# Locating the biaxial strain in the (001) plane at which ZrSi2 (Cmcm) reaches the wanted volume per atom

We look for the biaxial strain in the (001) plane that gives ZrSi2 (Cmcm) a volume per atom of 16.930 Å³, to within 0.020 Å³, using SevenNet-l3i5 in SevenNet 0.13.0. The only settings we can calculate are -1, -0.5, 0, +0.5 and +1 %.

At 0 % the calculation returns 16.862 Å³.

We know that stretching a crystal usually gives it more volume. With the value too low, the next setting is +0.5 %, and it returns 16.968 Å³. Neither 0 % nor +0.5 % gives a result within the tolerance of the target value, although 16.930 Å³ lies between them and the two settings are neighbours. +0.5 % is closer, at 16.968 Å³. Drawing a straight line between the two results, the target falls at about +0.32 %.